For In3SbP2 (I-4m2), I'm looking for the pressure that gives a maximum zone-centre phonon frequency without LO shift of 335.7 cm⁻¹ ± 0.9 cm⁻¹, using SevenNet-l3i5 in SevenNet. The settings we could run are 0, 1.5, 3 and 4.5 GPa. Nothing in between was computed.

Run 1 at 3 GPa comes out at 330.3 cm⁻¹. Below target. To see which way to go, the next run is at 1.5 GPa, with 324.1 cm⁻¹.

A linear estimate gives about 4.3 GPa. The closest available setting is 4.5 GPa, with 336.0 cm⁻¹. This one is inside the tolerance, and the search ends with three runs.